The aim is to find the strain along [100] under uniaxial stress at which Cs2Sn2I3Br3 (Cmmm) has a mean nearest-neighbour distance of 3.1532 Å, to within 0.0006 Å. Each trial setting is calculated with SevenNet-l3i5+D3(BJ) using SevenNet. Runs are available at -1.5, -1, -0.5 and 0 % and at no other settings.

We begin at 0 % and obtain 3.1642 Å. The value obtained so far is too high. Since stretching a crystal usually moves its atoms apart, the next run uses -0.5 %, which gives 3.1629 Å. The last step did not go far enough, although its direction was right. A run further along, at -1.5 %, yields 3.1531 Å. With this result inside the tolerance, we stop after three runs. Interpolation between the runs puts the setting for 3.1532 Å itself at about -1.490 %.